We search for the share of B replaced by Ga that brings the mean nearest-neighbour distance of CsBSe3 (P2_1/c) to 2.5647 Å. The tolerance is 0.0200 Å. All runs use PBE in GPAW. Calculations can be done for 0, 25, 50, 75 and 100 % and for no other setting.

We start at 50 %. The result is 2.5112 Å. The value is below the target. The direction is not yet known, so a second run follows at 75 %. It gives 2.5958 Å. No setting meets the target. The results for the neighbours 50 % and 75 % bracket 2.5647 Å, but both miss the tolerance. The nearest is 75 %, at 2.5958 Å. Linear interpolation puts the target near 66 %.